### Finding the biaxial strain in the (010) plane at which Sn4Se5S3 (Cm) reaches a given density

At what biaxial strain in the (010) plane does the density of Sn4Se5S3 (Cm) reach 5.35 g/cm³, to within 0.01 g/cm³? We answer this with calculations using PET-MAD-S 1.6 in UPET. Runs are available only at -2, -1, 0, +1 and +2 %, and no intermediate settings may be used.

We begin at 0 % and obtain 5.20 g/cm³.

So far the value is too low. Since stretching a crystal usually lowers its density, the next setting should lie on the side that corrects this, and we therefore try -2 %, which gives 5.35 g/cm³.

This falls within the tolerance, and with it the search ends after two runs in all.